# Finding the share of Sn replaced by Al that gives SiSn (R-3m) a chosen lattice parameter c

My aim was to find the share of Sn replaced by Al for which the lattice parameter c of SiSn (R-3m) comes to 21.4283 Å with an accuracy of 0.0200 Å. I did this with PET-OMat-S in UPET. I could only run the calculations at 0, 7.14, 12.5 and 25 %.

I began with a run at 12.5 %, which gave 21.4580 Å.

The first result was too high. To see which direction would bring it down, I also calculated at 7.14 % and got 21.4170 Å.

That is close enough to the target of 21.4283 Å, and the search ended after two runs.